### Selecting from crystals that contain platinum by maximum zone-centre phonon frequency without LO shift

Aim of this series: pick out, from 12 crystals that contain platinum, a crystal with a maximum zone-centre phonon frequency without LO shift of 233.2 cm⁻¹ within 9.0 cm⁻¹, calculating one candidate at a time with PET-OMat-S in UPET 0.3.1.

For each candidate the mean nearest-neighbour distance had been calculated before. The table gives these values.

```
candidate     structure  mean nearest-neighbour distance (Å)
TiPtN2             R-3m                               2.1522
Fe5Co3NiPt         Amm2                               2.5003
NiPtAs           P4/nmm                               2.4353
Al3CuPd3Pt         P4mm                               2.6210
In3Pt3BC           Amm2                               2.3609
Pd2Pt2Te2SeS       P3m1                               2.6962
PdPtGe2          Pmc2_1                               2.5116
Ni2AuPtSi2         P3m1                               2.3408
Fe3Co2Pt3         P-4m2                               2.6242
FeCo2Pt            C2/m                               2.4918
FeNi6Pt           Fm-3m                               2.5421
FePdPt2            Pmmm                               2.6675
```

Earlier results for crystals that contain platinum showed that those with a larger mean nearest-neighbour distance mostly had a lower maximum zone-centre phonon frequency without LO shift. This guided the choice of candidates.

Started with Fe5Co3NiPt, which gave 293.0 cm⁻¹.

Since the value was too high, the next candidate needed a larger mean nearest-neighbour distance. FeNi6Pt, at 2.5421 Å, was run and gave 286.4 cm⁻¹.

Above target, so the search went to Fe3Co2Pt3, whose mean nearest-neighbour distance of 2.6242 Å is larger. Result: 231.0 cm⁻¹.

That matched the target of 233.2 cm⁻¹ within the tolerance, and the search among crystals stopped here.